### Screening crystals of space group I4/mmm that contain carbon by volume per atom

Which of 8 crystals of space group I4/mmm that contain carbon has a volume per atom of 15.744 Å³, within 0.200 Å³? We calculate the volume per atom with r2SCAN+rVV10 in VASP, one candidate at a time. Already known for each candidate is the mean atomic mass, listed here:

```
candidate  mean atomic mass (u)
Zr2CS2                    51.72
Hf2CS2                    86.62
Ti2CS2                    34.37
Ti2Se2C                   53.14
Sn2CS2                    62.71
CaC2                      21.37
Ti2CO2                    27.95
Ti2Te2C                   72.59
```

Earlier results for crystals of space group I4/mmm that contain carbon show a trend: the mean atomic masses and volumes per atom mostly rise together. This trend steers the choice of the next candidate.

For Zr2CS2, the first candidate, the calculation gives 20.838 Å³. That is too high, so the next candidate has a lower mean atomic mass: CaC2, at 21.37 u. It gives 15.790 Å³. This crystal meets the target of 15.744 Å³. The search ends after two runs.